## RbHgBr3 (cubic perovskite): density against pressure

The pressure giving RbHgBr3 (cubic perovskite) a density of 5.306 g/cm³ (within 0.030 g/cm³) is sought. Each run uses r2SCAN+D3(BJ) in VASP. Runs are available only at 0, 1, 2, 3 and 4 GPa.

Initial setting 0 GPa, result 5.126 g/cm³. 2 GPa was chosen next because pressure raises the density and the value so far is too low. It gives 5.433 g/cm³. A line through the last two results gives about 1.2 GPa. Nearest setting is 1 GPa, result 5.289 g/cm³. That meets the tolerance. No further runs needed.